To find a crystal among 13 crystals of space group R-3m that contain tellurium with a formation energy of -0.4526 eV/atom (within 0.0400 eV/atom), I calculated candidates one at a time using PBEsol in Quantum ESPRESSO. From earlier calculations, the volume per atom of each candidate is already known:

| candidate | volume per atom (Å³) |
|---|---|
| Bi4Te3 | 33.7 |
| LiSbTe2 | 27.3 |
| KYTe2 | 34.2 |
| HgCdTe2 | 27.2 |
| Pb2TeSe | 30.7 |
| AgBiTe2 | 28.1 |
| SnPb4Te3S2 | 29.6 |
| HgPbTe2 | 30.0 |
| Sn2TeSe | 28.5 |
| Sn5Te3Se2 | 29.0 |
| SrPbTe2 | 34.9 |
| Ge2TeSe | 23.5 |
| SrHgTe2 | 32.0 |

Going by earlier results for crystals of space group R-3m that contain tellurium, those with a larger volume per atom mostly have a lower formation energy. This guides which one to try.

Starting with HgPbTe2, the result is -0.1779 eV/atom. With the last result too high, SrHgTe2 follows (volume per atom 32.0 Å³, which is larger), and it gives -0.7352 eV/atom. Drawing a straight line through the last two points, the target sits near a volume per atom of 31.0 Å³. The closest remaining candidate is Pb2TeSe at 30.7 Å³, which gives -0.4513 eV/atom. With that, the search is over, since this crystal meets the target within tolerance.